For In2S3 (Cc), we search for the strain along [010] under uniaxial stress that brings the effective hole mass to 1.07 mₑ within 0.02 mₑ. Each run is a PBEsol+D3 calculation in SIESTA. Before these calculations, the structures were relaxed with a different method, HSE06. Only the settings -4.5, -3, -1.5 and 0 % can be computed, and the search is restricted to these values.

We start at -3 % and obtain 1.12 mₑ. The result lies above the target, but a single run says nothing about the direction. A second run at 0 % gives 1.03 mₑ.

From the last two runs, a linear estimate gives about -1.3 %. At -1.5 %, the nearest available setting, the result is 1.04 mₑ. Neither -3 % nor -1.5 % gives a result within the tolerance, although the target of 1.07 mₑ lies between them and they are adjacent among the available settings. The closer of the two is -1.5 %, with 1.04 mₑ. Drawing a straight line between their results gives an estimate of about -2.1 % for the target.